Calculations with PBE in VASP 6.6.1 are used to find which of 9 crystals that contain hydrogen has a density of 9.4 g/cm³, within 0.3 g/cm³. They are made for one candidate at a time. The table below gives the mean atomic mass of each candidate, which is known beforehand.

```
candidate,structure,mean atomic mass (u)
MoH3,Cmmm,25
Li3H2,Pm-3m,5
H6C3NO,P-1,7
Pb2H,CdI2 type,138
MgZrH4,R3m,20
AlH5,F-43m,5
BeH,P6_3/mmc,5
Al2H,Cc,18
Li3H2,Cm,5
```

For crystals that contain hydrogen, previous results indicate that the mean atomic mass and the density tend to rise together, those with a higher mean atomic mass mostly having a higher density. We use this to pick candidates.

The search starts with AlH5. Its density is 1.8 g/cm³.

Since the value is too low, the next candidate is Pb2H, with a higher mean atomic mass of 138 u. Its result is 10.2 g/cm³.

To bring the value down, we move to a lower mean atomic mass and take MgZrH4, at 20 u. The calculation gives 3.5 g/cm³.

The result lies below the target. We therefore turn to a crystal with a higher mean atomic mass, namely MoH3 (25 u), and obtain 3.7 g/cm³.

The search therefore finishes without finding the crystal it was meant to find. From the values obtained and the rule behind the choice of candidates, one expects that crystal to have a mean atomic mass in the range from 25 u to 138 u. The candidates still untried all lie outside this range. The closest value seen so far is 10.2 g/cm³, obtained for Pb2H.